## Share of Si replaced by Ga as a control on the lattice parameter b of Si5Ge2C3 (Cm)

For Si5Ge2C3 (Cm), the question is which share of Si replaced by Ga yields a lattice parameter b of 3.1915 Å within 0.0050 Å. Calculations with PET-MAD-S 1.6, carried out in UPET, provide the answer. It should be kept in mind that the calculations were restricted to 0, 6.67, 10 and 20 %.

A first calculation at 10 % gives a value of 3.1804 Å.
That falls short of the target. To learn which way the value moves, a second run is made at 0 %, yielding 3.2514 Å.
With the target between the values at 0 % and 10 %, a run at the intermediate setting 6.67 % follows. It yields 3.1922 Å.
This meets the target: at 6.67 %, the value is 3.1922 Å, close enough to 3.1915 Å. The search took three runs.